**Screening crystals that contain gallium by band gap**

The task is to find which of 13 crystals that contain gallium has a band gap of 3.1 eV, within 0.2 eV. The band gap is calculated with HSE06 in VASP 6.6.1, one candidate at a time. The crystal structures had been relaxed beforehand with another method, r2SCAN.

The following table lists the known mean atomic mass of every candidate.

```json
[
  {"candidate": "Sc3Al2GaN6", "structure": "Amm2", "mean atomic mass (u)": 28.5},
  {"candidate": "GaGeSnSb3Te8", "structure": "Pm", "mean atomic mass (u)": 117.7},
  {"candidate": "AlGa6As5P2", "structure": "R3m", "mean atomic mass (u)": 63.0},
  {"candidate": "Al4GaAs5", "structure": "Cm", "mean atomic mass (u)": 55.2},
  {"candidate": "Ga4GeO8", "structure": "C2/m", "mean atomic mass (u)": 36.9},
  {"candidate": "GaN", "structure": "R3m", "mean atomic mass (u)": 41.9},
  {"candidate": "GaIn2Sb3", "structure": "P3m1", "mean atomic mass (u)": 110.8},
  {"candidate": "InGaZnO4", "structure": "R3m", "mean atomic mass (u)": 44.8},
  {"candidate": "GaAl3N4", "structure": "Pmm2", "mean atomic mass (u)": 25.8},
  {"candidate": "GaB2SbP2", "structure": "P3m1", "mean atomic mass (u)": 45.8},
  {"candidate": "Ga3In2As5", "structure": "I-4m2", "mean atomic mass (u)": 81.3},
  {"candidate": "GaInS2", "structure": "I4/mcm", "mean atomic mass (u)": 62.2},
  {"candidate": "Sc3GaO", "structure": "Pm-3m", "mean atomic mass (u)": 44.1}
]
```

For crystals that contain gallium, previous results indicate that the mean atomic mass and the band gap tend to move in opposite directions, those with a higher mean atomic mass mostly having a smaller band gap. We use this to pick candidates. For AlGa6As5P2, the first candidate, the calculation gives a band gap of 1.7 eV. The value falls short, so we pick Ga4GeO8, whose mean atomic mass is lower at 36.9 u. It yields 4.2 eV. A straight line through the last two results puts the target at a mean atomic mass of about 48.4 u. Of the remaining candidates, GaB2SbP2 comes nearest, at 45.8 u, and it gives 0.9 eV. A straight line through the last two points meets the target at a mean atomic mass of about 39.9 u. The nearest candidate left, GaN with 41.9 u, gives 3.1 eV. This crystal satisfies the search, which ends here after four runs.